### Search over the thickness of a film with (100) faces for a specified mean nearest-neighbour distance in TiMo (Cmmm)

This workflow searches for the thickness of a film with (100) faces that brings the mean nearest-neighbour distance of TiMo (Cmmm) to 2.6174 Å (tolerance 0.0020 Å). Each run is a PBE calculation in Quantum ESPRESSO 7.5. Calculations can be carried out only at 6.3, 7.9, 9.5 and 11.1 Å, so any answer is restricted to these settings.

At 7.9 Å, the initial run yields 2.5991 Å.

The result falls short of the target. To establish the direction, a further run is made at 11.1 Å, returning 2.6220 Å.

Since 7.9 Å and 11.1 Å bracket the target, 9.5 Å is tried next and gives 2.6176 Å.

That is within the tolerance of the target value, and no further runs are needed.